**Finding the biaxial strain in the (0001) plane that gives Al5Sb4As (R3m) a chosen minimum direct gap**

The task here is to find the biaxial strain in the (0001) plane that brings the minimum direct gap of Al5Sb4As (R3m) to 0.340 eV, with a tolerance of 0.008 eV. The answer comes from calculations with PBE+D4 using CP2K. These calculations start from structures that had been relaxed with PBEsol, not with the method used for the values themselves. Calculations are available only at the following settings: -2, -1, 0, +1 and +2 %.

A first run at 0 % yields 0.432 eV. This lies above the target. To learn which way the value moves, we add a run at -2 %, and it gives 0.507 eV. A linear estimate from the last two runs puts the target at about +2.5 %. The nearest setting we can use is +2 %, and it gives 0.339 eV. With this, the target of 0.340 eV is met within the tolerance, and the search is complete.